### A search over crystals of space group Immm for a given band gap

Using GLLB-SC in GPAW 26.7.0, the band gap of 13 crystals of space group Immm is calculated one at a time until one comes to 2.930 eV, within 0.200 eV. The relaxation of the structures was done separately, with PBEsol, before these calculations.

The table below gives the known mean atomic mass of each candidate.

\begin{tabular}{lr}
\hline
candidate & mean atomic mass (u) \\
\hline
Zr3TiO8 & 37.46 \\
TiGe3O8 & 32.81 \\
HfGe3O8 & 43.70 \\
CaMg3H8 & 10.09 \\
SiGe3O8 & 31.16 \\
MgZn2O3 & 33.84 \\
Sc2AlN3 & 26.49 \\
Y2AlN3 & 41.14 \\
YSc2In2N5 & 47.85 \\
LiC & 9.48 \\
Ge3SnO8 & 38.72 \\
Pb3SeS2 & 127.45 \\
Zn2CdO3 & 48.53 \\
\hline
\end{tabular}

Among crystals of space group Immm, a higher mean atomic mass has mostly gone with a smaller band gap in earlier results. That helped decide which candidate to try.

The first calculation, for Zr3TiO8, gave 4.907 eV.

The result lies above the target. The next candidate was YSc2In2N5, with a higher mean atomic mass of 47.85 u, and it gave 2.844 eV.

That matches the target of 2.930 eV within the tolerance, so this is the crystal I was looking for. It took two runs to find it.